### Finding the biaxial strain in the (0001) plane at which TaPtSe2S2 (P-3m1) reaches a target volume per atom

At what biaxial strain in the (0001) plane does TaPtSe2S2 (P-3m1) reach a volume per atom of 19.76 Å³, within 0.02 Å³? Calculations with PBE+D3(BJ) in VASP can answer that, as follows. The set of settings is fixed at -1, -0.5, 0, +0.5 and +1 %, and runs outside that set are not possible.

Starting at 0 %, the calculation gives 19.66 Å³. Here it helps to recall that stretching a crystal usually gives it more volume. The value is currently too low, so the next run uses +1 % and gives 19.86 Å³.

A straight line through the last two runs reaches the target at about +0.50 %. The nearest available setting is +0.5 %, which gives 19.76 Å³. This result is close enough to 19.76 Å³, and the search ends after three runs.